We have 10 crystals that contain germanium and want one with a formation energy of -0.2286 eV/atom, give or take 0.0500 eV/atom. The formation energy is calculated with MACE-MPA-0, using MACE 0.3.16, for one crystal at a time. Earlier calculations provide the mean nearest-neighbour distance for all candidates, listed here.

```
candidate   structure  mean nearest-neighbour distance (Å)
YMn6Ge2Sn4     P6/mmm                                2.674
TiTaGe2          R-3m                                2.575
CaZnGe2O6      P4/mmm                                2.022
Ge3Sn5          P-43m                                2.692
GePbO2         Cmc2_1                                1.988
Pd2Pt2SiGe      P-6m2                                2.569
Ni3PdSiGe3         Pm                                2.375
TiVGe4           F222                                2.625
Si14GeC         P-42m                                2.245
WMo2Si5Ge          Cm                                2.599
```

For crystals that contain germanium, earlier results give a useful rule: the mean nearest-neighbour distance and the formation energy mostly rise together, so a larger mean nearest-neighbour distance points to a higher formation energy. We let this guide the search.

The search starts at WMo2Si5Ge, and the formation energy we obtain is -0.3865 eV/atom.

The result is below the target, so the next candidate should have a larger mean nearest-neighbour distance. We take Ge3Sn5, whose mean nearest-neighbour distance is 2.692 Å, and get 0.0426 eV/atom.

From the last two results, a straight line suggests a mean nearest-neighbour distance of roughly 2.633 Å. Among the candidates still open, TiVGe4 is closest with 2.625 Å. It gives -0.2992 eV/atom.

Drawing a straight line through the two latest results, we expect the target at a mean nearest-neighbour distance of about 2.639 Å. We take YMn6Ge2Sn4, at 2.674 Å, and obtain -0.2624 eV/atom.

So this crystal fits the target within the tolerance, and we stop here.